We look for the strain along [010] under uniaxial stress that brings the transverse strain of MgZnF4 (Cmmm) to -0.34 % within 0.03 %, using LDA in VASP 6.6.1. Runs are possible at -1.6, -0.8, +0.8 and +1.6 %, and at no other setting.

At -1.6 %, the first calculation yields 0.35 %.
We know that a crystal that is stretched in one direction usually shrinks across it. With the current value too high, this points to +0.8 %, which yields -0.16 %.
A linear estimate puts the target at about +1.65 %. The closest available setting is +1.6 %, which yields -0.32 %.
This matches the target -0.34 % within the tolerance, so no further run is needed. The search uses three runs.